Selecting from crystals that contain lithium by Debye temperature

The question is which of 13 crystals that contain lithium has a Debye temperature of 244.4 K to within 10.0 K. The Debye temperature is obtained candidate by candidate from PET-OMat-S calculations in UPET.

Each candidate has already had its volume per atom calculated, and these earlier results are summarised below.

| candidate | structure | volume per atom (Å³) |
|---|---|---|
| LiMgPd2 | Heusler | 14.86 |
| Li2AlGaTeSe3 | P1 | 25.45 |
| LiInTe2 | I-42d | 34.14 |
| Rb2Li2SeS | P2_1/m | 25.70 |
| CaLi4MgSi2 | R3m | 18.94 |
| Na3LiCl4 | Pm-3m | 21.83 |
| Li2S | antifluorite | 15.41 |
| LiLaSb2O7 | I-4m2 | 14.16 |
| Li3CoNi5Ge3 | Imm2 | 11.31 |
| LiNiP | Pnma | 12.43 |
| Li2CuSb | F-43m | 15.91 |
| BaLiTiH6 | F-43m | 13.97 |
| Li2CdCo6Si3 | Cmmm | 11.73 |

Within crystals that contain lithium, those with a larger volume per atom have in earlier results mostly shown a lower Debye temperature, so the volume per atom serves as a guide when choosing among the candidates.

For the first candidate, CaLi4MgSi2, the calculation gives 443.2 K. The value is too high. A larger volume per atom should help, so we take Rb2Li2SeS, whose volume per atom is 25.70 Å³, and obtain 238.7 K. This is the crystal we were looking for, so the search ends here after two runs.